# Which of the films with (10-10) faces meets an ionisation energy target

Of 11 films with (10-10) faces, which reaches an ionisation energy of 4.00 eV (tolerance 0.10 eV)? Each candidate is calculated in turn with HSE06 in the unnamed plane-wave code. The structures used here were first relaxed with PBEsol.

Earlier calculations give the following band gap for the candidates.

| candidate | crystal structure | film | band gap (eV) |
|---|---|---|---|
| Al4As3N(10-10) | – | 14 Å, N at the surface | 1.628 |
| Al4SbAs3(10-10) | – | 14 Å, Sb at the surface | 1.200 |
| ZnSnF6(10-10) | R-3 | 7.6 Å | 4.287 |
| CdO(10-10) | wurtzite | 15.7 Å | 1.175 |
| In6PN5(10-10) | P31m | 16.4 Å | 1.010 |
| AlAs(10-10) | – | 14 Å, As at the surface | 2.114 |
| Al4As3P(10-10) | – | 14 Å, P at the surface | 2.243 |
| Sr3P2(10-10) | P-3m1 | 13.2 Å | 0.366 |
| SiC(10-10) | wurtzite | 13.3 Å, H-capped | 3.543 |
| Al2Ga3InSb6(10-10) | P31m | 13.1 Å | 1.274 |
| ScInN2(10-10) | R-3m | 3.8 Å | 1.240 |

The choice of candidate relies on earlier results for films with (10-10) faces, in which a larger band gap mostly came with a higher ionisation energy.

Starting with ZnSnF6(10-10), the ionisation energy comes out as 10.05 eV. A smaller band gap should lower the result. Candidate Sr3P2(10-10) (0.366 eV) gives 3.66 eV. A straight line through the last two results puts the target at a band gap of about 0.575 eV. Nearest among those left: In6PN5(10-10) (1.010 eV), giving 5.43 eV. No crystal found. The results and the search rule place the band gap of the wanted crystal between 0.366 eV and 1.010 eV. None of the remaining untried candidates lies in that interval. Nearest value: 3.66 eV, for Sr3P2(10-10).